Pressure as a control parameter for the mean nearest-neighbour distance of MgGeO3 (R-3)

The aim was to identify the pressure at which MgGeO3 (R-3) has a mean nearest-neighbour distance of 1.8987 Å, within 0.0009 Å. To this end, revPBE+D3(BJ) calculations were carried out with CP2K. The search is limited to the values 0, 1.5, 3 and 6 GPa, at which calculations can be performed.

The first calculation, performed at 0 GPa, yielded 1.9085 Å.

The value obtained so far was too high. Since pressure usually brings the atoms closer together, the search moved to 1.5 GPa, which gave 1.9035 Å.

The target is reached at about 2.9 GPa according to a straight line through the last two results. At 3 GPa, the closest available setting, 1.8988 Å was found.

Agreement within the tolerance was thereby reached after three runs, and the search was ended.